### Locating the share of Pb replaced by Sn at which PbTe (rock salt) attains a target volume per atom

We determine the share of Pb replaced by Sn at which the volume per atom of PbTe (rock salt) reaches 32.3 Å³ within 0.1 Å³, using PBEsol calculations in VASP. Calculations are available only at the following settings: 0, 25, 50, 75 and 100 %.

An initial run at 0 % gives 33.4 Å³. With the first result, obtained at the end of the range, exceeding the target, the remaining candidates all lie on one side. 25 % follows and yields 32.8 Å³. A straight line through the last two runs reaches the target at about 46 %. The nearest available setting, 50 %, gives 32.2 Å³. This agrees with the target within the tolerance. The search ends after three runs.